Here we search for the thickness of a film with (010) faces that gives HfO2 (Pnma) an electron affinity of 2.24 eV, with a tolerance of 0.03 eV, by running HISS+SOC calculations in the unnamed plane-wave code. Before these calculations, the crystal structures had been relaxed with a different method, HSE06. Runs are available at 4.9, 6.6, 8.2 and 9.9 Å and at no other settings.

Starting at 6.6 Å, the calculation returns 2.29 eV. That is too high. With one run we cannot yet tell which way to go, so we try 8.2 Å next and get 2.62 eV. We moved away from the target, so the next run is on the other side, at 4.9 Å. The result is 2.22 eV. At 4.9 Å we get 2.22 eV, which meets the target. The search needed three runs.